## The formation energy as a criterion for choosing among crystals that contain strontium

There are 11 crystals that contain strontium to choose from. We look for one with a formation energy of −1.8282 eV/atom, within 0.0900 eV/atom, calculating one candidate at a time with PBE in VASP. Previous calculations supply the volume per atom for all candidates. They are listed below.

```
candidate           volume per atom (Å³)
Sr3SiSe (P3m1)                      35.5
Sr2MnO3 (Immm)                      15.1
Sr3ZrSn2O9 (Cmmm)                   14.1
K5Sr2As3 (I4/mmm)                   36.9
SrCuP (P6_3/mmc)                    21.1
Sr5Al9 (R-3m)                       25.3
SrPd5 (P6/mmm)                      19.1
SrCaCo2O4 (P4/mmm)                  12.5
BaSrSnPbO6 (P3m1)                   19.2
Sr2HfMnO6 (P4/mmm)                  12.9
Sr2TiSnO6 (P4/m)                    13.0
```

Among crystals that contain strontium, a larger volume per atom has mostly gone with a higher formation energy in earlier results. The search uses this to choose among the candidates.

Starting with Sr3SiSe, we obtain −0.7630 eV/atom.

Since the value is too high, the next candidate should have a smaller volume per atom. For Sr5Al9 (25.3 Å³), the result is −0.2631 eV/atom.

For Sr5Al9, the value moved the wrong way. So the volume per atom does not decide the matter alone. The search proceeds. The next candidate, SrCaCo2O4, has a smaller volume per atom of 12.5 Å³, since the last result was too high. It gives −1.8402 eV/atom.

The tolerance is satisfied. The search ends with this crystal.